Looking through crystals that contain nitrogen for a crystal with a given band gap

Using GPAW with r2SCAN+D3(BJ), we go through 13 crystals that contain nitrogen, one at a time, to find a band gap of 4.003 eV within 0.200 eV. Structural relaxation was done in a separate step with PBE, ahead of these calculations. For every candidate, the mean atomic mass is already known and listed here.

```
candidate          mean atomic mass (u)
Ga2PN (P3m1)                      46.11
Ga2InN3 (Cm)                      49.38
Si3N4 (Fd-3m)                     20.04
Si3N4 (P6_3/m)                    20.04
SiGeN2O (P2_1)                    28.95
Ge3N4 (P6_3/m)                    39.13
InN (wurtzite)                    64.41
GaN (NiAs type)                   41.87
Al2Ga2P3N (C2)                    37.54
AlGa3As2N2 (P3m1)                 51.75
Al2PN (P3m1)                      24.74
Al5InN6 (Cm)                      27.81
AlIn5N6 (P3m1)                    57.09
```

Among crystals that contain nitrogen, a higher mean atomic mass has mostly gone with a smaller band gap in earlier results, which helps us decide what to try. The search begins with Al2Ga2P3N, which gives 1.368 eV. We need to go up, so we try a lower mean atomic mass: Si3N4 (Fd-3m) at 20.04 u, which gives 3.953 eV. That meets the target of 4.003 eV, and this crystal is the one we were after.